The question for this part of the work was at what pressure the mean nearest-neighbour distance of AgCl (rock salt) comes to 2.709 Å, within 0.003 Å. We answered it with PBEsol calculations in ABINIT 10.8.3. Our runs are restricted to 0, 1, 2 and 4 GPa, which means any answer must come from among these points.

A first run at 0 GPa yielded 2.724 Å. The value obtained so far was too high, and since pressure usually brings the atoms closer together, the search moved to 2 GPa, which gave 2.695 Å. A linear estimate from the latest two points places the target at roughly 1.0 GPa, and the run at the nearest setting, 1 GPa, returned 2.709 Å. The result matches the target of 2.709 Å within the tolerance, and with three runs made the search was finished.